Goal: find a crystal among 12 crystals that contain gallium with a minimum direct gap of 0.73 eV ± 0.10 eV. Each candidate gets its own BLYP run in Quantum ESPRESSO 7.5. Structures: relaxed earlier with r2SCAN, then used as they were.

The candidates, with their mean atomic mass, which is known already:

```
candidate,mean atomic mass (u)
AlGa2As3 (P3m1),65.2
Sc3GaO6 (R3),30.1
GaAlN2 (P-4m2),31.2
AlGaIn4P6 (P3m1),61.8
GaAlN2 (P3m1),31.2
GaAlN2 (I-42d),31.2
AlGaIn4N6 (P3m1),53.3
Y2ScGaN4 (R-3m),43.6
Al2Ga2SbAs3 (Pm),67.5
AlGa2P3 (P3m1),43.2
Al2Ga2SbP3 (Pm),51.0
AlGa2N3 (P3m1),34.7
```

Past results on crystals that contain gallium point one way. A higher mean atomic mass usually comes with a smaller minimum direct gap, and that helps decide what to try.

1. Al2Ga2SbAs3 goes first and comes out at 0.60 eV.
2. Too low. Going to a lower mean atomic mass, I picked AlGa2As3 (65.2 u), which gives 0.66 eV.

That matches the target of 0.73 eV, and the search is done after two runs.